The question in this section is which of 10 crystals of four elements has a maximum zone-centre phonon frequency without LO shift of 705.0 cm⁻¹, to within 30.0 cm⁻¹. The maximum zone-centre phonon frequency without LO shift was calculated one candidate at a time with PBEsol in VASP 6.6.1. Earlier calculations give the bulk modulus for every candidate, as shown in the following table.

| candidate | structure | bulk modulus (GPa) |
|---|---|---|
| HfSi4GeN8 | F-43m | 264.46 |
| BaSn2PbS4 | C2/m | 50.21 |
| ScTaPb2O6 | Amm2 | 121.03 |
| BaGe2PbO6 | Fm-3m | 170.10 |
| CaScGeH | P-6m2 | 58.64 |
| GaSb2AsP2 | Imm2 | 59.28 |
| LiInCd2Se4 | I-42m | 40.84 |
| ZnCdNF | P3m1 | 81.85 |
| NbW2CN2 | P-6m2 | 386.90 |
| Al2GaIn2P5 | R3m | 76.93 |

Among crystals of four elements, previous results show that the maximum zone-centre phonon frequency without LO shift is mostly higher where the bulk modulus is higher, so the choice was guided by the bulk modulus.

The calculation for ZnCdNF, the first candidate, gives 488.6 cm⁻¹. The result falls short of the target, so BaGe2PbO6 was chosen for its higher bulk modulus (170.10 GPa). It gives 702.0 cm⁻¹. Since this is within the tolerance, the search ended here with the crystal that was being looked for, having needed two runs.